Among 15 crystals that contain scandium, the aim is to find one with a formation energy of -2.59 eV/atom, within 0.10 eV/atom, calculating one candidate at a time with MACE-MPA-0 in MACE. The table below lists the mean nearest-neighbour distance of each candidate, taken from earlier calculations.

```
candidate   structure  mean nearest-neighbour distance (Å)
KScNb2O6        I-42m                                2.130
ScCrGa2        P4/mmm                                2.740
ScPd        CsCl type                                2.870
LaScO3           Pmm2                                2.187
ScGaInAs3        I4mm                                2.670
YScAlN3          Imm2                                2.162
Sc2AlGaSe6         R3                                2.581
Ca2ScNbO6      P4/mmm                                2.131
YScN2        I4_1/amd                                2.298
YSc5N6           C2/m                                2.240
Sc2SnPbO6      P4/mmm                                2.159
Sc3GaN4          C2/m                                2.206
LaYSc2O6        Fm-3m                                2.190
ScPdSi          P-62m                                2.626
CsRbKScH6       F-43m                                2.332
```

The choice of the next candidate draws on earlier results for crystals that contain scandium: there, a larger mean nearest-neighbour distance mostly accompanies a higher formation energy. First, CsRbKScH6 is calculated, giving a formation energy of -0.34 eV/atom. The result is too high, so the next candidate should have a smaller mean nearest-neighbour distance: KScNb2O6, at 2.130 Å, which gives -2.64 eV/atom. Since the result is close enough to the target of -2.59 eV/atom, this is the crystal sought, found after two runs.